The goal is a minimum direct gap of 1.82 eV for Ga3AlN4 (P3m1), give or take 0.01 eV. The question is what strain along [0001] under uniaxial stress gets there. We use PBEsol calculations in CP2K 2026.2 to find out. A separate method, PBE, was used earlier to relax the crystal structures. Runs were possible at a fixed set of settings only. These were -1, 0, +1 and +2 %.

The first run is at 0 %. It gives 2.01 eV. That is too high. One run does not show which way to go, so we try −1 %. It gives 2.09 eV. A straight line through the last two runs hits the target at about +2.4 %. The nearest available setting is +2 %. It gives 1.83 eV. That is within the tolerance, and the search ends.

Below is a list of every run, from first to last.

| strain (%) | minimum direct gap (eV) |
|---|---|
| 0 | 2.01 |
| −1 | 2.09 |
| 2 | 1.83 |